**Finding the share of Cd replaced by Mg that gives Cd (hcp) a chosen density of states near the Fermi level**

I wanted to know at which share of Cd replaced by Mg the density of states near the Fermi level of Cd (hcp) reaches 0.286 states/eV per atom, within 0.006 states/eV per atom. I answered this with calculations using PBEsol in VASP. Only the settings 0, 16.7, 66.7, 83.3 and 100 % are open to calculation here.

My first run was at 16.7 %, and the result is 0.270 states/eV per atom. Since the result is too low and one run cannot show the direction, I ran a second calculation at 83.3 %. The result is 0.341 states/eV per atom. Since the target falls between the results at 16.7 % and 83.3 %, the next run was at 66.7 %, between the two. The result is 0.288 states/eV per atom. With this result the search is finished, after three runs in total.